The target is a maximum gap near the Fermi level of 0.32 eV for Zn4Te2SeS (Amm2), to within 0.02 eV. The setting varied is share of Zn replaced by Cu, and each run uses PBE in CP2K 2026.2. Of all possible settings, only 0, 6.25, 12.5 and 25 % are covered by calculations.

Starting at 12.5 % yields 0.41 eV.

Too high, and with only one point the trend is unknown. A run at 0 % gives 0.75 eV.

The direction was wrong. At 25 %, on the other side, the result is 0.31 eV.

The search is complete after three runs, since the result lies within the tolerance.

Interpolation between the runs places an exact 0.32 eV at roughly 23.75 %.

All runs are collected in the following table, in the order carried out.

```
share replaced (%),max. gap near the Fermi level (eV)
12.5,0.41
0,0.75
25,0.31
```